Our task is to find, among 11 crystals that contain copper, a crystal whose elastic constant C13 equals 89 GPa within 4 GPa. Calculations with PET-MAD-S 1.6 in UPET 0.3.1 are carried out for one candidate at a time.

For each candidate, the formation energy has already been calculated. The table gives these values.

| candidate | formation energy (eV/atom) |
|---|---|
| HfZnCu2Se4 (I-42m) | −0.7394 |
| CuAg3Ge4P4S4 (R3m) | −0.1846 |
| TiCuAgRu (I-4m2) | −0.1127 |
| NbCuPtRu (P4mm) | −0.3529 |
| NbCu5 (P6_322) | 0.1480 |
| CuAgSn (R3m) | 0.2269 |
| LiCdCu2 (P6_3/mmc) | −0.0125 |
| LaCuSbCl (R3m) | −0.7795 |
| LaCuAsCl (R3m) | −0.9990 |
| K2CuBiF6 (P4/mmm) | −2.3936 |
| Cu2RuMo (P4/mmm) | 0.3409 |

Earlier results for crystals that contain copper show that those with a higher formation energy mostly have a higher elastic constant C13 as well. This guides the choice of the next candidate. The first calculation, for HfZnCu2Se4, yields an elastic constant C13 of 57 GPa. This is too low, so a crystal with a higher formation energy is taken next: TiCuAgRu, with a formation energy of −0.1127 eV/atom. It gives 91 GPa. This meets the requirement, and the search is complete after two runs.